Identifying, among films that contain sulfur, a crystal with a specified work function

Which of 9 films that contain sulfur has a work function of 4.21 eV, to within 0.06 eV? To answer this, the work function is calculated with LDA in the unnamed plane-wave code for one candidate at a time.

For each candidate, the mean nearest-neighbour distance has been determined in earlier calculations. These values are collected below.

```
candidate         crystal structure                    film  mean nearest-neighbour distance (Å)
Co3Pd2PtSO5(100)                  –  13 Å, S at the surface                                 1.90
Y4Te4SeS(100)                  Imm2                   4.4 Å                                 2.82
MnZn3Sn2S6(110)                   –  7 Å, Sn at the surface                                 2.47
Cu2SnS3(010)                     Cc                   5.6 Å                                 2.24
MnNiS2(10-10)                  R-3m                   4.8 Å                                 2.14
Ti3Nb3S2O10(010)                  –  10 Å, S at the surface                                 1.98
ThS(110)                  rock salt                  10.0 Å                                 2.78
Hf2V2SO7(010)                     –  13 Å, S at the surface                                 1.97
Ti3Ir3S2O10(100)                  –  10 Å, S at the surface                                 1.98
```

For films that contain sulfur, earlier results suggest that a larger mean nearest-neighbour distance usually accompanies a smaller work function, and the candidates are chosen with this in mind.

The first calculation, for MnNiS2(10-10), gives a work function of 5.40 eV. The result lies above the target. A candidate with a larger mean nearest-neighbour distance is therefore selected, namely MnZn3Sn2S6(110), at 2.47 Å, and its calculation yields 4.03 eV. The result lies below the target. A candidate with a smaller mean nearest-neighbour distance is therefore selected, namely Cu2SnS3(010), at 2.24 Å, and its calculation yields 5.17 eV. The search concluded without a result after three runs. Taken together with the guiding criterion, the computed values indicate a mean nearest-neighbour distance between 2.24 Å and 2.47 Å for the sought crystal, but no untried candidate lies within that range. Of the crystals studied, MnZn3Sn2S6(110) came nearest, with 4.03 eV.